The target is a work function of 4.620 eV, within 0.020 eV. The candidates are 9 films with (11-20) faces that contain palladium. Each is calculated in turn with PBE in the unnamed plane-wave code.

The mean nearest-neighbour distance of every candidate is known from earlier calculations. It is shown below.

| candidate | crystal structure | film | mean nearest-neighbour distance (Å) |
|---|---|---|---|
| FePd(11-20) | R-3m | 8.2 Å | 2.560 |
| Co3Ag2Pd(11-20) | – | 8 Å, Pd at the surface | 2.510 |
| InAuPdSn(11-20) | – | 8 Å, In at the surface | 2.744 |
| Ni2Pd(11-20) | P-3m1 | 5.3 Å | 2.437 |
| AgAuPdSn(11-20) | – | 8 Å, Ag at the surface | 2.759 |
| AuPdSn2(11-20) | P-3m1 | 8.5 Å | 2.747 |
| CoNi2PdSi6Ge2(11-20) | – | 8 Å, Pd at the surface | 2.358 |
| PdPtF6(11-20) | R-3 | 5.3 Å | 1.929 |
| AuPdSnPb(11-20) | – | 8 Å, Pb at the surface | 2.770 |

Among films with (11-20) faces that contain palladium, a larger mean nearest-neighbour distance mostly goes with a smaller work function. Earlier results show this. We use it to pick the next candidate.

1. InAuPdSn(11-20) is calculated first. Its work function is 4.174 eV.
2. This is too low. So a crystal with a smaller mean nearest-neighbour distance comes next. That is Co3Ag2Pd(11-20), with a mean nearest-neighbour distance of 2.510 Å. It gives 4.426 eV.
3. Draw a straight line through the last two points. It meets the target near a mean nearest-neighbour distance of 2.330 Å. CoNi2PdSi6Ge2(11-20) is closest, at 2.358 Å, and yields 4.606 eV.

This crystal fits. The search is complete after three runs.